**Search among crystals that contain silicon for a prescribed effective electron mass**

Target: an effective electron mass of 0.33 mₑ within 0.04 mₑ, among 15 crystals that contain silicon. Each candidate was calculated individually with PBEsol using VASP.

The band gap of each candidate, taken from earlier calculations, is listed below.

```
candidate,structure,band gap (eV)
SiGeSn2O8,P2_1,1.40
ZnHgSiSe2S2,P-4,1.10
Si6GeSn5N16,P1,1.71
Sr3Si6N2O12,P-3,4.49
Sc4HfSi2GeO14,Cm,4.42
HfSi2GeO8,Pm,1.93
TiSi4C5,P3m1,1.03
SiSe2,P3_221,1.42
Ca6Si2SO,C2/m,0.57
ScInSiSnO7,P1,2.83
ZnAg2SiS4,I-4,1.58
BaNa2SiSe4,I-42m,2.17
MgZnSi2O6,I222,3.93
Si6Ge3Sn3N16,P1,2.57
Li4SiO4,Cmcm,5.33
```

Among crystals that contain silicon, a larger band gap has mostly gone with a larger effective electron mass in earlier results, and the selection was made accordingly.

For HfSi2GeO8, the first candidate, the calculated effective electron mass is 0.58 mₑ.

The result is too high. The next candidate, SiGeSn2O8, has a smaller band gap (1.40 eV) and gives 0.23 mₑ.

From a straight line through the previous two results, the target corresponds to a band gap of about 1.55 eV. ZnAg2SiS4, at 1.58 eV, is nearest among those left. Its result is 0.19 mₑ.

ZnAg2SiS4 moved the result away from the target. The band gap thus does not fully govern the outcome, and the search was continued. To raise the result, a candidate with a larger band gap was selected: Si6GeSn5N16, with 1.71 eV. It gives 0.34 mₑ.

The result matches the target of 0.33 mₑ within the tolerance, so this is the crystal sought.